The target is a density of 15.661 g/cm³ for W3Mo2 (Fmmm), with a tolerance of 0.030 g/cm³. The setting varied is the biaxial strain in the (100) plane. Each run uses PBE in CP2K. Calculations could be carried out at -3.6, -2.4, -1.2 and 0 % and at no other settings.

At 0 %, the calculation yields 15.430 g/cm³. The value obtained so far is too low. Since stretching a crystal usually lowers its density, the search moves to −2.4 %. This run gives 15.902 g/cm³.

Fitting a straight line to the last two runs points to about −1.2 %. We take −1.2 % as the nearest option. The result is 15.671 g/cm³. The tolerance is met, and the search stops after three runs.